Calculations with PBEsol in VASP 6.6.1 are used to find the share of Nb replaced by Ta for which Nb2Ge2BiSb (P4mm) attains a lattice parameter a of 3.750 Å, to within 0.001 Å. The settings considered here are restricted to 0, 25, 50, 75 and 100 %.

The first run, at 25 %, yields 3.740 Å.

Since the value is too low and the direction of change is not yet known, a second calculation is carried out at 50 %, yielding 3.746 Å.

A linear estimate from the last two runs places the target near 67 %. The closest setting available is 75 %, and it yields 3.750 Å.

The result is therefore sufficiently close to the target of 3.750 Å, and no further runs were needed.